The question here is which strain along [100] under uniaxial stress gives SiGe2Pb (Pmm2) a mean nearest-neighbour distance of 2.524 Å, within 0.001 Å. We calculate the mean nearest-neighbour distance with PET-MAD-S 1.6, using UPET 0.3.1. The calculations are possible at -1.6, -0.8, 0, +0.8 and +1.6 % and at no other setting.

We start at 0 % and obtain 2.527 Å.

The current value is too high, and stretching a crystal usually moves its atoms apart. The next setting is therefore -0.8 %. It returns 2.524 Å. This lies within the tolerance of the target, so the search ends after two runs.